Out of 9 crystals of space group Pmn2_1, I wanted one whose minimum direct gap came to 0.6 eV within 0.1 eV. I ran PBE calculations in CP2K 2026.2, one candidate after another. The geometries came from an earlier relaxation with PBEsol. The mean atomic mass of each candidate was already known and is listed below.

```
candidate	mean atomic mass (u)
ZrSiO4	30.55
MgHf2CdO6	58.97
SiGeO4	27.45
Si3Ge	39.22
FeTeS	71.83
InAlN2	42.45
Zn2TeSe	84.33
GaAl3N4	25.84
RbNaLi2O2	25.72
```

In earlier results for crystals of space group Pmn2_1, the minimum direct gap was mostly smaller when the mean atomic mass was higher, which I used to pick the next candidate.

1. The first candidate was ZrSiO4, and its minimum direct gap came out as 2.5 eV.
2. Too high, so I moved to a higher mean atomic mass and tried FeTeS, whose mean atomic mass is 71.83 u. The result was 0.5 eV.

With this crystal inside the tolerance, the search was complete after two runs.